## Strain along [111] under uniaxial stress and the uniaxial stress of Hf4CoIr3Sb4 (P-43m)

The task is to find the strain along [111] under uniaxial stress that brings the uniaxial stress of Hf4CoIr3Sb4 (P-43m) to −7.153 GPa. A deviation of up to 0.600 GPa is accepted. We use r2SCAN in VASP. The available settings are -3, -1.5, +1.5 and +3 %. No others can be used.

We start at +3 %. The result is 5.928 GPa. A value that is too high calls for a change of setting. Since more stretching needs more tensile stress, the change went toward +1.5 %. This gave 3.079 GPa. A straight line through the last two runs reaches the target at about −3.9 %. The nearest available setting is −3 %. It gives −6.783 GPa. This is within the tolerance, and the search ends.